We seek, among 15 crystals that contain zinc, a crystal whose mean nearest-neighbour distance equals 2.4617 Å to within 0.0400 Å, calculating the mean nearest-neighbour distance of each candidate in turn with VASP using rev-vdW-DF2. The table below gives the mean atomic mass of each candidate, which is known beforehand.

```
candidate     structure  mean atomic mass (u)
Zn3Cu2Cl2O4      I4/mmm                  41.6
ZnCd2Se3         I4/mmm                  87.9
TiZn3             Fm-3m                  61.0
Zn2SO4             P2/c                  32.4
ZnCdSe2           P-3m1                  83.9
MgZnCl4           P-4m2                  38.6
ZnGa2S4            R-3m                  47.6
ZnSiP2              R3m                  38.9
ZnCdH4O4           P2/m                  24.6
ZnCu2GeS4         I-42m                  49.2
MgZnSeS             R3m                  50.2
Mg2Zn2Te2SeS       P4mm                  68.2
MgZn3O4              Cm                  35.6
ZnGa2SiO6         P-6m2                  32.9
Zn3CdS4            P4mm                  54.6
```

Earlier results for crystals that contain zinc point to a common trend: where the mean atomic mass is higher, the mean nearest-neighbour distance is mostly larger as well. This relation guided the choice of candidates.

The search starts with ZnCu2GeS4, for which the calculation gives 2.2957 Å. The value lies below the target, which points to a candidate whose mean atomic mass is higher. For Zn3CdS4, with 54.6 u, the result is 2.4466 Å. This value matches the target of 2.4617 Å within the tolerance, so this crystal is the one sought.